Selecting among crystals that contain gallium by band gap

We seek, among 11 crystals that contain gallium, a crystal whose band gap equals 0.52 eV to within 0.04 eV, calculating the band gap of each candidate in turn with GPAW using SCAN. Before these calculations, all structures were relaxed using PBE.

The mean atomic mass of every candidate is already known and is listed in the following table.

| candidate | structure | mean atomic mass (u) |
|---|---|---|
| Ga2InBAs4 | P3m1 | 70.60 |
| GaIn3S6 | R3 | 60.65 |
| Mn2GaAg4Pb | R-3m | 102.28 |
| GaSb | I-4m2 | 95.74 |
| Al3GaSb4 | P-43m | 79.71 |
| AlGa2As2N | Imm2 | 55.05 |
| Ga2AsP | C2/m | 61.34 |
| Al5GaAsP5 | Cm | 36.20 |
| Sc2GaPt | Heusler | 88.68 |
| GaInAsP | Pm | 72.61 |
| Al5GaSbP5 | Cm | 40.11 |

The choice of candidates was guided by earlier results for crystals that contain gallium, in which a higher mean atomic mass is mostly accompanied by a smaller band gap.

1. Beginning with Mn2GaAg4Pb, one obtains a band gap of 0.00 eV.
2. The value lies below the target, which points to a candidate whose mean atomic mass is lower. For Al3GaSb4, with 79.71 u, the result is 0.52 eV.

The crystal thus satisfies the requirement, and the search concluded after two runs.